The aim is to find, among 9 crystals of three elements, a crystal whose band gap equals 1.8 eV to within 0.2 eV. Candidates are evaluated successively by GLLB-SC calculations with GPAW. The crystal structures were relaxed beforehand with r2SCAN. The following table gives the known mean atomic mass for all candidates.

\begin{tabular}{lrr}
\hline
candidate & structure & mean atomic mass (u) \\
\hline
AgGaS2 & I-42d & 60 \\
CaPbF6 & Fm-3m & 45 \\
Y2CdSe4 & spinel & 87 \\
Mg4CBr4 & I4/mmm & 48 \\
Cs2PtI6 & Fm-3m & 136 \\
InBO3 & R-3c & 35 \\
MgBeSe2 & P3m1 & 48 \\
Si2Ge3Sn & I-4m2 & 65 \\
Ba2NCl & R-3m & 81 \\
\hline
\end{tabular}

Within crystals of three elements, a higher mean atomic mass has mostly been found together with a smaller band gap in previous results, and this observation informs which candidate is examined next. The initial candidate, MgBeSe2, returns a band gap of 4.7 eV. This result is too high, so a crystal with a higher mean atomic mass is chosen next: Y2CdSe4, with a mean atomic mass of 87 u. It gives 1.7 eV. With this result, the desired crystal has been found after two runs in total.